Target: a lattice parameter a of 4.41 Å, within 0.02 Å, among 9 crystals of space group P3m1. Method: PBE+D3 in CP2K 2026.2, one candidate per run.

The mean atomic mass of each candidate is already known and is listed below.

```
candidate	mean atomic mass (u)
SiSn3	96.1
Hg2TeS	140.2
AlIn3As3P	78.4
GaBSbP3	49.2
ZnPbTe2	131.9
Zn2Hg2SeS3	88.4
SiGe3	61.5
SiPb3	162.4
Hg3TeSeS	140.1
```

Among crystals of space group P3m1, a higher mean atomic mass has mostly gone together with a larger lattice parameter a in earlier results. The search uses this as a guide. We start with GaBSbP3. Its lattice parameter a comes out as 3.51 Å. The value is too low. We move to a higher mean atomic mass and take SiPb3 (162.4 u), which gives 4.66 Å. Joining the last two results by a straight line gives a mean atomic mass of roughly 137.8 u for the target. The nearest candidate left is Hg3TeSeS (140.1 u), and it gives 4.40 Å. The deviation is within the tolerance. The crystal sought has therefore been found after three runs.